### Which of the crystals that contain tellurium has the wanted phonon-limited electron mobility at 300 K

We have 13 crystals that contain tellurium and want one whose phonon-limited electron mobility at 300 K is 424.94 cm²/(V s), plus or minus 40.00 cm²/(V s). One candidate at a time, we calculate it with r2SCAN in VASP. For the mobility, the bands were fitted to HSE06 in VASP, and the electron–phonon couplings come from a GGA in Quantum ESPRESSO.

Earlier calculations give us the effective electron mass for each candidate. They are collected here:

```
candidate     structure  electron mass (mₑ)
ZnTe           wurtzite                0.11
MgTe           wurtzite                0.20
Sc2TeS2            Immm                0.71
MgCdTe2           P-4m2                0.15
ZrRuTe     half-Heusler                0.43
Zn2TeSe            P3m1                0.13
Al2TeC            I-42d                0.29
Cd2TeSe           P-4m2                0.09
B2TeC             I-42d                0.26
CdTe        zinc blende                0.09
MgTe        zinc blende                0.19
HfRuTe     half-Heusler                0.17
SrCa2Te3          P-3m1                0.36
```

We can lean on what is known for crystals that contain tellurium. There, those with a larger effective electron mass have mostly shown a lower phonon-limited electron mobility at 300 K, and this guides the choice.

We start with SrCa2Te3, and its phonon-limited electron mobility at 300 K comes out at 75.80 cm²/(V s).

The result is below the target, so we pick a crystal with a smaller effective electron mass, namely MgTe (wurtzite) at 0.20 mₑ, and get 425.12 cm²/(V s).

That meets the target of 424.94 cm²/(V s) within the tolerance, so this crystal is the answer. The search took two runs.